Finding the strain along [001] under uniaxial stress at which Si2GeO6 (C222) attains a chosen volume per atom

This section concerns the strain along [001] under uniaxial stress needed for the volume per atom of Si2GeO6 (C222) to reach 14.932 Å³, within a tolerance of 0.004 Å³. I ran PBE calculations in VASP at successive settings. Calculations can be carried out only at the following settings: -2, -1, 0, +1 and +2 %.

I began at 0 % and obtained 14.893 Å³. The value obtained so far was too low. Since stretching a crystal usually gives it more volume, I chose +2 % as the next setting, which gave 14.934 Å³. This lies within the tolerance around the target of 14.932 Å³, so I ended the search after two runs.